This entry records a search among 13 crystals that contain oxygen for one with a band gap of 1.233 eV, within 0.100 eV. Candidates are calculated one after another with revPBE+D3, using SIESTA 5.4.2.

The mean nearest-neighbour distance of each candidate, known from earlier calculations, is listed below.

```
candidate  structure  mean nearest-neighbour distance (Å)
MgZnO2          P3m1                                1.998
LiO         P6_3/mmc                                1.798
GeSnO4        I4_1md                                1.949
Cu2O           Pn-3m                                1.864
ZnCdO2          P3m1                                2.043
AlGaO3           R3c                                1.893
Al4GeO8         C2/m                                1.814
In4GeO8         C2/m                                2.049
MgSnO2        P4/nmm                                2.097
GeO2            Pbcn                                1.908
ZnO         wurtzite                                2.002
CdSnO2        P4/nmm                                2.263
Li2CO3        P6_3/m                                1.543
```

The choice is guided by earlier results for crystals that contain oxygen: in these, the band gap is mostly smaller where the mean nearest-neighbour distance is larger.

First, Al4GeO8 is calculated: 3.690 eV. Since this lies above the target, the next candidate is MgSnO2, with a larger mean nearest-neighbour distance of 2.097 Å. It gives 1.609 eV. As the result is too high, the search moves to a larger mean nearest-neighbour distance, choosing CdSnO2 (2.263 Å). This gives 1.191 eV. The search is complete after three runs, as this is the crystal sought.